The share of V replaced by Sb giving a lattice parameter a of 3.865 Å ± 0.008 Å for VRh3 (Cu3Au type) is sought. Runs are made with PET-OMAD-S in UPET. Only the settings 0, 25, 50, 75 and 100 % are available for calculation.

At 0 %, 3.753 Å is obtained. 50 % was chosen next, because the first run, made at one end of the range, had given a value that was too low and left settings on only one side. It gave 3.830 Å. The last two runs, joined by a straight line, put the target near 73 %. At 75 %, the nearest available setting, 3.870 Å is obtained. This meets the target of 3.865 Å within the tolerance. No further runs were made.

The runs described above are tabulated below in order of execution.

| share replaced (%) | a (Å) |
|---|---|
| 0 | 3.753 |
| 50 | 3.830 |
| 75 | 3.870 |